This section finds the biaxial strain in the (001) plane at which MgO (rock salt) has a band gap of 4.497 eV, within 0.020 eV. The runs use PBE in VASP. The available runs are limited to -0.8, 0, +0.8 and +1.6 %.

At +1.6 %, the first run gives 4.265 eV. Too low a result at the end of the range leaves only one direction open. The first run gave such a result. The next run therefore uses +0.8 %. It yields 4.378 eV. A linear estimate from the last two runs puts the target near -0.04 %. The closest available setting is 0 %, which gives 4.489 eV. The result is close enough to the target. The search took three runs.